Among 11 films that contain phosphorus, we look for one with an electron affinity of 3.82 eV ± 0.04 eV. Candidates are calculated one by one with PBEsol in Quantum ESPRESSO 7.5.

From earlier calculations, the candidates have the following band gaps:

```
candidate          crystal structure    film  band gap (eV)
In3SbAsP(010)                     Cm   6.5 Å           0.34
Ga3In2As4P(11-20)                R3m   6.1 Å           0.32
Al5As4P(100)                     I-4   4.5 Å           0.72
Al2GaAsP2(100)                  Imm2  11.7 Å           1.04
In4AsP2N(11-20)                  R3m   8.1 Å           0.76
Al2In3P5(11-20)                  R3m   4.0 Å           1.89
CaIn2P2(11-20)              P6_3/mmc   8.0 Å           0.33
Ga2InP3(100)                   I-4m2   3.9 Å           1.55
In5As3P2(11-20)                  R3m   8.5 Å           0.99
AlGaPN(11-20)                   P3m1   5.3 Å           1.01
Ga6As5P(010)                      Cm  11.9 Å           0.84
```

In earlier results on films that contain phosphorus, the electron affinity was mostly smaller for those with a larger band gap. This trend guides the choice.

The first candidate is AlGaPN(11-20), with an electron affinity of 4.42 eV.

The last result is above the target, so Al2In3P5(11-20) follows, whose band gap of 1.89 eV is larger. It yields 3.75 eV.

The value is too low. Moving to a smaller band gap, we take Ga2InP3(100), whose band gap is 1.55 eV, and obtain 3.77 eV.

This is too low, so the next candidate has a smaller band gap: Al2GaAsP2(100), at 1.04 eV. It gives 4.42 eV.

No untried candidate has a band gap between 1.04 eV and 1.55 eV, which is where the results and the search rule place the wanted crystal. The search therefore stops here. Of all results, the one for Ga2InP3(100) came closest, with 3.77 eV.